### Screening of crystals that contain indium for a prescribed formation energy

From 12 crystals that contain indium, a crystal with a formation energy of -2.296 eV/atom, within 0.080 eV/atom, is to be found. Candidates are calculated singly with PBE in the unnamed plane-wave code.

The table below lists the mean nearest-neighbour distance of every candidate, as obtained in earlier calculations.

```
candidate	structure	mean nearest-neighbour distance (Å)
GaInN2	R-3m	2.207
In3AsP2	I-4m2	2.603
Sc4AlInN6	C2	2.182
GaInO3	R-3	2.010
YAlIn2N4	I4/mmm	2.162
ZnIn2SnO6	P-6m2	2.066
InAlSb2	R3m	2.737
Cs9K3In2As6	Pm	3.205
Al2GaInO6	R3	1.929
InCuAgSn	Pm	2.715
In3B4Sb4As3	R3m	2.336
AlInP2	P3m1	2.432
```

In choosing among the candidates, use is made of the observation that, for crystals that contain indium, a larger mean nearest-neighbour distance mostly goes with a higher formation energy. GaInO3 is calculated first, giving -1.640 eV/atom. The result is too high. Al2GaInO6, whose mean nearest-neighbour distance is smaller at 1.929 Å, follows and gives -2.282 eV/atom. With two runs made in total, this crystal is identified as the one sought.